This search looks for the share of In replaced by Ga that brings the volume per atom of InSb (zinc blende) to 29.819 Å³ (tolerance 0.300 Å³). Calculations use PBEsol in GPAW 26.7.0. The available settings are limited to 0, 25, 50, 75 and 100 %, and the answer must be sought among these.

At 50 % the first run comes out at 31.365 Å³.
That is too high, and one run doesn't show which way to go, so we tried 25 % next. It gives 32.803 Å³.
Drawing a straight line through the last two points puts the target near 77 %. So next is 75 %: 29.977 Å³.
This falls within the tolerance of the target, and the search ends after three runs.